The aim is to find the biaxial strain in the (0001) plane at which the volume per atom of GaIn6As7 (R3m) reaches 28.60 Å³, within 0.03 Å³. Calculations with PBE in VASP 6.6.1 answer this. Only the settings -0.5, 0, +0.5 and +1 % were available for the runs.

A first calculation at 0 % returns 28.81 Å³. The value obtained so far is too high. Since stretching a crystal usually gives it more volume, the search moves to −0.5 %. This run gives 28.61 Å³. The target is reached at −0.5 %, with 28.61 Å³. In total, two runs were made.